For NbAl2 (I4/mmm), the pressure is varied until the volume per atom is within 0.050 Å³ of 16.099 Å³. The runs use PBE in CP2K. No runs can be made at settings other than 0, 3, 6 and 9 GPa.

The first run, at 0 GPa, gives 16.478 Å³. So far the result is too high. It is known that pressure lowers the volume per atom. This points to 3 GPa as the next setting, and it gives 16.095 Å³. This meets the target within the tolerance. The search ends after two runs. Interpolated between the runs, the setting for exactly 16.099 Å³ is about 2.97 GPa.